# Exercise: choosing among crystals that contain oxygen by effective electron mass

Exercise: which of 8 crystals that contain oxygen has an effective electron mass of 0.39 mₑ, within 0.01 mₑ? The effective electron mass is calculated with LDA (VWN) in FLEUR MaX-R8.1, one candidate at a time. The geometries come from an earlier relaxation with another method, HSE06.

Below, band gap for each candidate, taken from earlier calculations.

| candidate | structure | band gap (eV) |
|---|---|---|
| BaCaScTaO6 | F-43m | 3.065 |
| Ca2ScTaO6 | Fm-3m | 3.086 |
| BeO | P4_2/mnm | 7.207 |
| CaSiO3 | cubic perovskite | 3.898 |
| Bi2SeO2 | I4/mmm | 0.367 |
| SrSnO3 | cubic perovskite | 1.281 |
| TaAgO3 | cubic perovskite | 1.530 |
| KTaO3 | cubic perovskite | 2.081 |

Earlier results for crystals that contain oxygen show that a larger band gap mostly goes with a larger effective electron mass. This guides the choice.

We start with TaAgO3: 0.32 mₑ.

This is too low, so a crystal with a larger band gap comes next: KTaO3, with a band gap of 2.081 eV. It gives 0.38 mₑ.

This is the one looked for. It agrees with 0.39 mₑ within the tolerance.